## Finding a crystal with a given band gap among crystals that contain caesium

The question is this. Which of 9 crystals that contain caesium has a band gap of 1.1 eV, within 0.1 eV? The band gap is calculated for one candidate at a time, with TPSS in VASP. The structures used here come from an earlier relaxation with PBE. We already know the mean atomic mass of all candidates. It is listed below.

| candidate | mean atomic mass (u) |
|---|---|
| Cs4NaLi3Si2O8 (P1) | 42.20 |
| CsPbICl2 (Pmmm) | 107.58 |
| CsPbIBr2 (Pmmm) | 125.36 |
| CsPbIF2 (Pmmm) | 101.00 |
| Cs2GePbI6 (P4/m) | 130.71 |
| CsCdIF2 (Pmmm) | 82.04 |
| Cs2NaLiSiO4 (P1) | 43.09 |
| Cs2SnPbCl6 (P4/mmm) | 80.44 |
| Cs2SnPbICl5 (Pmmm) | 89.59 |

We draw on earlier results for crystals that contain caesium. In these, a higher mean atomic mass usually comes with a smaller band gap. The search is guided accordingly.

First, CsPbIF2 is calculated. Its band gap is 3.2 eV.

Too high. We move to a higher mean atomic mass and select CsPbIBr2, with 125.36 u. There the value is 2.6 eV.

The result lies above the target. We therefore turn to a crystal with a higher mean atomic mass: Cs2GePbI6, at 130.71 u. Its value is 1.1 eV.

With this result the target is met. The search ends here.